The goal is a volume per atom of 9.44 Å³ for MgAl2O4 (spinel), with a tolerance of 0.01 Å³, and the setting we vary is the strain along [111] under uniaxial stress. Each run is a PBEsol calculation in the unnamed plane-wave code. Runs exist for -1.2, 0, +1.2 and +2.4 %. Those are the only settings we can pick from.

Our first setting is 0 %, and it gives 9.51 Å³.

The current value is too high. It is known that stretching a crystal usually gives it more volume. Following that, the next setting is -1.2 %, with a result of 9.44 Å³.

This is close enough to the target of 9.44 Å³, and we can stop.